**Looking through crystals that contain oxygen for a given band gap**

The goal is a band gap of 3.38 eV, within 0.09 eV, found among 12 crystals that contain oxygen. The band gap of each candidate is calculated in turn with optB88-vdW in Quantum ESPRESSO. The crystal structures were relaxed beforehand with PBEsol. The mean atomic mass of each candidate is known in advance and listed here.

| candidate | structure | mean atomic mass (u) |
|---|---|---|
| TaNbO5 | Pmn2_1 | 50.6 |
| NaTaO3 | R3c | 50.4 |
| YCO | C2/m | 39.0 |
| ZnCO3 | R-3c | 25.1 |
| Sc3GaO6 | R3 | 30.1 |
| SiGe3O8 | R-3 | 31.2 |
| TiGeO4 | P6_3mc | 30.7 |
| TiO2 | P6_3/mmc | 26.6 |
| LiTaO3 | R3c | 47.2 |
| Ba2ZnWO6 | Fm-3m | 62.0 |
| LaCO | C2/m | 55.6 |
| Ti3GeO8 | P3m1 | 28.7 |

We can use a trend seen before in crystals that contain oxygen: a higher mean atomic mass mostly comes with a smaller band gap. It points to the next candidate. The search opens with LaCO, whose band gap is 3.06 eV. The value falls short, so we pick NaTaO3, with a lower mean atomic mass of 50.4 u. Its result is 2.82 eV. With NaTaO3 the result moved further from the target, so the mean atomic mass is only a rough guide. We continue. Since the result is too low, we turn to YCO, which has a lower mean atomic mass (39.0 u). It gives 3.07 eV. That is below the target. A crystal with a lower mean atomic mass should help, so SiGe3O8 (31.2 u) is next, giving 1.67 eV. This time the mean atomic mass misled, and the result for SiGe3O8 moved away from the target. The search goes on. Since the result is too low, we turn to ZnCO3, which has a lower mean atomic mass (25.1 u). It gives 3.75 eV. Drawing a straight line through the last two results, the target should lie near a mean atomic mass of 26.2 u. The closest remaining candidate is TiO2 (26.6 u), which gave 3.39 eV. This crystal meets the target, and we stop.